## Finding a crystal of the right defect formation energy among arsenic vacancies

Among 12 arsenic vacancies, we look for one whose defect formation energy is 4.4 eV, allowing 0.1 eV. Each candidate's defect formation energy is calculated in turn using MACE-MPA-0+D3(BJ) in MACE. From earlier calculations, the outward shift of the neighbours of each candidate is already known, and the values are listed below.

| candidate | crystal structure | defect | mean outward shift of neighbours (Å) |
|---|---|---|---|
| Al7Sb2As2P3 | R3m | As vacancy (site 2 of 2), cell of 55 atoms | -0.4 |
| Ga2AsP | P-4m2 | As vacancy, +1% biaxial strain in the (001) plane, cell of 31 atoms | -0.4 |
| Ga3As2P | P3m1 | As vacancy (site 2 of 2), cell of 23 atoms | -0.4 |
| AlIn6As5P2 | Cm | As vacancy (site 4 of 5), cell of 27 atoms | -0.5 |
| Si3As2O9 | P6_3/m | As vacancy, cell of 27 atoms | -0.2 |
| Al2GaAs2P | P3m1 | As vacancy (next to 3 Al and 1 Ga), +1.5% biaxial strain in the (0001) plane, cell of 23 atoms | -0.3 |
| Mg6BiSbAs2 | C2 | As vacancy (site 1 of 2), cell of 29 atoms | -0.2 |
| B6As | R-3m | As vacancy, cell of 55 atoms | 0.0 |
| GaIn3As2P2 | Pmm2 | As vacancy (next to 4 In), cell of 31 atoms | -0.5 |
| Al5AsP4 | I-4 | As vacancy, cell of 39 atoms | -0.4 |
| Mg2AsI | P3m1 | As vacancy, cell of 35 atoms | -0.1 |
| AlGa5As3P3 | Pmm2 | As vacancy (site 3 of 3), cell of 23 atoms | -0.2 |

Since earlier results for arsenic vacancies show that a larger outward shift of the neighbours mostly comes with a higher defect formation energy, we choose the next candidate with this in mind.

For the first candidate, the As vacancy in Mg6BiSbAs2, the calculation gives 2.7 eV.

That is too low, so the next candidate should have a larger outward shift of the neighbours: the As vacancy in B6As, with 0.0 Å, which gives 4.4 eV.

This crystal satisfies the target of 4.4 eV, which ends the search.